Which of the crystals of two elements reaches a given Fermi velocity

To find a crystal with a Fermi velocity of 6.085 ×10⁵ m/s, within 0.100 ×10⁵ m/s, candidates from a set of 9 crystals of two elements are calculated one by one. The calculations use SOGGA in VASP.

Each candidate's mean atomic mass was available from the start and is listed below.

\begin{tabular}{lrr}
\hline
candidate & structure & mean atomic mass (u) \\
\hline
V3W & Fm-3m & 84.17 \\
ZnTe & rock salt & 96.49 \\
Nb3W & Fm-3m & 115.64 \\
NiSe & NiAs type & 68.83 \\
TaNb3 & Fm-3m & 114.92 \\
TiPd & Pmma & 77.14 \\
In2Pt & antifluorite & 141.57 \\
Ta3W & Fm-3m & 181.67 \\
HfSi & Cmcm & 103.29 \\
\hline
\end{tabular}

Earlier results for crystals of two elements show that those with a higher mean atomic mass mostly have a higher Fermi velocity. This guides the choice of candidates.

TiPd is calculated first, with a result of 2.980 ×10⁵ m/s.

To bring the result up, the search picks a crystal with a higher mean atomic mass: Nb3W (115.64 u). It gives 6.108 ×10⁵ m/s.

The search stops here, since this crystal is the one that was looked for.